The question was at which strain along [001] under uniaxial stress the uniaxial stress of Al2InBN4 (P-42m) would be 2.257 GPa, with a tolerance of 0.400 GPa. It was answered by runs with PBEsol in VASP. At no setting other than -2, -1, +1 and +2 % was a run possible.

A first calculation at +2 % yielded 4.330 GPa. The result up to this point was too high. Because more stretching needs more tensile stress, the setting was changed to -1 %. This gave -2.019 GPa. The straight line through the two most recent results crossed the target near +1.0 %. At +1 %, the nearest available setting, the result was 2.118 GPa. With this value inside the tolerance, the search was complete after three runs.

The runs were entered in the following table in the order in which they were performed.

| strain (%) | uniaxial stress (GPa) |
|---|---|
| 2 | 4.330 |
| -1 | -2.019 |
| 1 | 2.118 |